TiWSi4 (F222): setting the strain normal to the plane by changing the biaxial strain in the (001) plane

At which biaxial strain in the (001) plane does the strain normal to the plane of TiWSi4 (F222) reach 0.88 %, within 0.08 %? Calculations with PET-OMAD-S in UPET answer this. Only the values -1.6, -0.8, +0.8 and +1.6 % can be sampled in the calculations.

The starting point is -0.8 %. It gives 0.42 %. The last value was too low. It is known that a crystal that is stretched in a plane usually gets thinner across it. This points to -1.6 % as the next setting. The run gave 0.87 %. The value is within the tolerance. No further runs are needed. The search took two runs.